### Searching crystals of three elements for one with a wanted transverse speed of sound

Here is how I searched the 13 crystals of three elements for one with a transverse speed of sound of 2.4 km/s, to within 0.2 km/s. Each transverse speed of sound was calculated separately with PET-OMAD-S in UPET 0.3.1. Earlier calculations give the mean nearest-neighbour distance for every candidate, and I have collected these in the following table.

```
candidate  structure  mean nearest-neighbour distance (Å)
Mg2AgAu       P4/mmm                                2.828
Al2AsP        P4/mmm                                2.571
Si7GeSn2         R3m                                2.397
Si4GeSn3       P-43m                                2.496
InAu2Sn        P-6m2                                2.797
B2PN          Pmn2_1                                1.672
CuAgRu          I4mm                                2.609
PdPtSn8         C222                                2.782
Sc2ZrB6         R-3m                                2.041
TiNb2N3        P-3m1                                2.147
HgCdSe2        P-4m2                                2.640
Al6P5N          P31m                                2.173
Ga3SbAs2       I-4m2                                2.498
```

Among crystals of three elements, a larger mean nearest-neighbour distance has mostly gone with a lower transverse speed of sound in earlier results, which helped decide which candidate to try. My first choice was Si7GeSn2, and its transverse speed of sound turned out to be 3.1 km/s. This was too high, which called for a larger mean nearest-neighbour distance. I chose Ga3SbAs2 at 2.498 Å, and the result was 2.5 km/s. That makes this crystal the one being looked for, and the search stops here.